This search aims to find which of 11 crystals of space group R-3c reaches a lattice parameter a of 5.1941 Å, to within 0.0300 Å. The calculations use PBEsol in ABINIT, one crystal after another.

The following table gives the known mean atomic mass for every candidate.

| candidate | mean atomic mass (u) |
|---|---|
| Ga2O3 | 37.5 |
| LuBO3 | 46.8 |
| TeO3 | 43.9 |
| AlH3 | 7.5 |
| CsSrF3 | 55.5 |
| AlF3 | 21.0 |
| LiTaO3 | 47.2 |
| ScBO3 | 20.8 |
| AlBiO3 | 56.8 |
| GaBO3 | 25.7 |
| LiNO3 | 13.8 |

Among crystals of space group R-3c, the mean atomic mass and the lattice parameter a tend to rise together in earlier results, so a higher mean atomic mass points to a larger lattice parameter a. This helps decide where to look. The calculation begins with Ga2O3 and returns 4.9995 Å. Being too low, the result points towards a higher mean atomic mass, so TeO3 is tried next. Its mean atomic mass is 43.9 u, and it yields 4.9787 Å. The result for TeO3 moved away from the target, against the rule of thumb, so the mean atomic mass is evidently not all that counts. The search goes on. Since the value is below the target, the search moves to a crystal with a higher mean atomic mass, namely LiTaO3 (47.2 u), which gives 5.1742 Å. The result sits close enough to the target to settle the matter, and the search ends with this crystal after three runs.